## Finding the share of In replaced by Al that gives GaIn2Sb3 (Cc) a wanted lattice parameter c

The task: find the share of In replaced by Al at which GaIn2Sb3 (Cc) has a lattice parameter c of 8.747 Å, to within 0.020 Å. Each run is a PBE calculation in CP2K 2026.2. Keep in mind that runs can be done at 0, 25, 75 and 100 % and nowhere in between.

The first run, at 100 %, gives 8.473 Å. The first result, taken at an end of the range, was too low. That leaves settings on one side only, so we go on with 75 %, which yields 8.559 Å.

Draw a straight line through the last two results: it hits the target near 20 %. The nearest setting we can use is 25 %, and it gives 8.747 Å. The result is within the tolerance, so no more runs are needed. The search took three runs.

Here are all the runs from this text, in the order they were carried out.

| share replaced (%) | c (Å) |
|---|---|
| 100 | 8.473 |
| 75 | 8.559 |
| 25 | 8.747 |